Selecting from crystals that contain indium by bulk modulus

The task: find one of 9 crystals that contain indium whose bulk modulus is 175.64 GPa, within 5.00 GPa. We calculate candidates one by one with r2SCAN+rVV10 in VASP.

Earlier work gives us the formation energy for all candidates. The table collects them.

\begin{tabular}{lrr}
\hline
candidate & structure & formation energy (eV/atom) \\
\hline
InSiTe3 & P-31m & -0.293 \\
InN & zinc blende & -0.166 \\
InSb & wurtzite & -0.192 \\
InBSbP & R3m & 0.039 \\
InGeTe3 & P-31m & -0.263 \\
InN & wurtzite & -0.179 \\
InAs & wurtzite & -0.351 \\
InN & NiAs type & 0.148 \\
InAlSb2 & P-4m2 & -0.205 \\
\hline
\end{tabular}

Earlier data on crystals that contain indium show a trend. Those with a higher formation energy mostly also have a higher bulk modulus. We let this trend guide the search.

The first candidate is InGeTe3. Its bulk modulus comes out as 26.82 GPa.

We need a higher value, so we move to a higher formation energy. InBSbP has 0.039 eV/atom and gives 79.81 GPa.

The value falls short. We choose InN (NiAs type), whose formation energy of 0.148 eV/atom is higher. The calculation yields 177.21 GPa.

So this crystal is the one we want. The search ends.